One candidate at a time, the Sommerfeld coefficient of 11 crystals that contain boron is calculated with PBEsol+DMFT in w2dynamics until one lies within 0.090 mJ/(K²·mol of atoms) of 1.792 mJ/(K²·mol of atoms). All calculations start from structures previously relaxed with r2SCAN. DMFT describes the paramagnet at 600 K.

Each candidate's quasiparticle mass enhancement, known from earlier calculations, appears in the following table.

| candidate | structure | mass enhancement |
|---|---|---|
| TaNbB2 | P4/mmm | 1.0 |
| CrB2 | P6/mmm | 2.6 |
| TaVB4 | Pmma | 1.2 |
| Ni2B | I4/mcm | 1.4 |
| TaNb3B4 | Pm-3m | 1.0 |
| Cr4BC | I422 | 1.3 |
| TaV3B4 | Cm | 1.2 |
| TiB2 | I4_1/amd | 1.1 |
| NbB | Cmcm | 1.1 |
| MoB3 | R-3m | 1.0 |
| TiB | Cmcm | 1.1 |

In earlier results for crystals that contain boron, the Sommerfeld coefficient is mostly larger where the quasiparticle mass enhancement is larger. This is used to choose the next candidate.

A first calculation, for CrB2, yields a Sommerfeld coefficient of 6.298 mJ/(K²·mol of atoms). This is too high, so a crystal with a smaller quasiparticle mass enhancement is next: Ni2B, with 1.4. It gives 1.841 mJ/(K²·mol of atoms). That value lies close enough to 1.792 mJ/(K²·mol of atoms), and this crystal ends the search after two runs.